Finding the strain along [001] under uniaxial stress at which Al6Co2Ni3Cu (Cm) reaches the wanted volume per atom

We look for the strain along [001] under uniaxial stress at which Al6Co2Ni3Cu (Cm) has a volume per atom of 11.93 Å³, within 0.01 Å³. All runs use PET-OMat-S in UPET. Only the settings -4.5, -3, -1.5 and 0 % are available for runs.

At 0 %, the first run gives 12.08 Å³. The value so far is too high. Since stretching a crystal usually gives it more volume, the next run used −3 %, which gave 11.93 Å³. The result meets the target of 11.93 Å³ within tolerance, and the search is complete.